A search for a given work function among films with (100) faces that contain silicon

Task: among 11 films with (100) faces that contain silicon, find one with a work function of 3.64 eV, within 0.04 eV. Each candidate is calculated separately with r2SCAN in the unnamed code.

Earlier calculations give the mean nearest-neighbour distance of each candidate, listed in the table below.

```
candidate       crystal structure    film  mean nearest-neighbour distance (Å)
Cu2SiTe3(100)                Imm2   8.4 Å                                 2.52
LaRhSi3(100)                 I4mm  12.7 Å                                 2.52
ThPt2Si2(100)              P4/nmm   6.4 Å                                 2.55
HfCo2Si2(100)              I4/mmm   7.4 Å                                 2.32
Pt2SiGe(100)                 Pmma   5.0 Å                                 2.44
YIr2Si2(100)               I4/mmm   6.0 Å                                 2.49
LaCu2Si2(100)              I4/mmm   8.3 Å                                 2.51
TiTa2Si2(100)              P4/mbm   6.6 Å                                 2.52
Ni2SiGe(100)                 P2_1   4.5 Å                                 2.33
Y2AlSi2(100)                 Immm   6.1 Å                                 2.68
Si2GeSnC2(100)               Imm2   7.8 Å                                 2.01
```

The choice is guided by earlier results for films with (100) faces that contain silicon, where a smaller work function is mostly found together with a larger mean nearest-neighbour distance. Starting with LaRhSi3(100), the result is 3.86 eV. That is too high, so the next candidate should have a larger mean nearest-neighbour distance: ThPt2Si2(100), with 2.55 Å. It gives 4.17 eV. Contrary to the rule of thumb, the result for ThPt2Si2(100) lies further from the target, which shows that mean nearest-neighbour distance is not all that matters. We carry on. Since the result is too high, we pick a crystal with a larger mean nearest-neighbour distance, namely Y2AlSi2(100) (2.68 Å), and get 3.66 eV. The search among the candidates therefore ends with this crystal, whose result lies within the tolerance.